### Matching a given density among crystals that contain selenium

The density of 12 crystals that contain selenium is calculated one candidate at a time, with PBE in VASP, until one comes within 0.080 g/cm³ of 4.830 g/cm³. The mean atomic mass of each candidate is already known and is listed below.

```
candidate,structure,mean atomic mass (u)
KScSe2,Pmmn,60.5
Ga3InSe2,P4mm,80.3
MgCd2Se3,P6/mmm,81.0
AgSn2SeI3,P1,115.0
Sb2Se5,I4/m,91.2
Be3Se4,P6_3/m,49.0
KPd2Se2I,Cmmm,89.5
Be2SeO2,P4/mmm,25.8
Si3Se2,Pmmm,48.4
Ca2Se,CdI2 type,53.0
MgCd3Se3,P3m1,85.5
InSe2,rutile,90.9
```

Among crystals that contain selenium, earlier calculations indicate that those with a higher mean atomic mass generally also have a higher density, and the selection was made on this basis. The first calculation, for KScSe2, yields a density of 3.753 g/cm³. To raise the result, a candidate with a higher mean atomic mass is selected: KPd2Se2I (89.5 u), giving 4.786 g/cm³. This crystal is therefore the one sought.